This search looks among 8 crystals of space group Cmmm for one whose density of states near the Fermi level is 0.505 states/eV per atom within 0.010 states/eV per atom, calculating candidates one by one with r2SCAN+rVV10 in VASP 6.6.1. Earlier calculations provide the mean nearest-neighbour distance for every candidate, as summarised below.

| candidate | mean nearest-neighbour distance (Å) |
|---|---|
| NbAg | 2.71 |
| AgW3 | 2.71 |
| Ni2Pt3Si3Ge2 | 2.41 |
| TaSi | 2.58 |
| TiMo | 2.66 |
| NbSi | 2.59 |
| Nb3Au | 2.80 |
| ZrTi2Si2Ge | 2.62 |

For crystals of space group Cmmm, earlier results indicate that the density of states near the Fermi level is mostly higher where the mean nearest-neighbour distance is larger, and the search made use of this.

The search starts with NbAg, for which the density of states near the Fermi level is 0.717 states/eV per atom.

With the result too high, the search moves to ZrTi2Si2Ge, whose mean nearest-neighbour distance of 2.62 Å is smaller, and obtains 0.498 states/eV per atom.

This is the crystal that was sought, and the search ends here.